### PbSe (rock salt): share of Se replaced by S required for a given transverse speed of sound

The aim was to find the share of Se replaced by S at which the transverse speed of sound of PbSe (rock salt) reached 1.980 km/s, within 0.008 km/s. This was determined by calculations with PBEsol in CP2K. The available settings were limited to 0, 25, 50, 75 and 100 %, and no runs were made at other values.

At 0 %, the starting point, the result was 1.905 km/s. The first run, at an extreme setting, had fallen short of the target. With only one direction open, 25 % came next. Its result was 1.941 km/s. The straight line through the two most recent results crossed the target near 52 %. At 50 %, the nearest available setting, the result was 1.980 km/s. The target of 1.980 km/s was thereby met within the tolerance, and the search ended after three runs.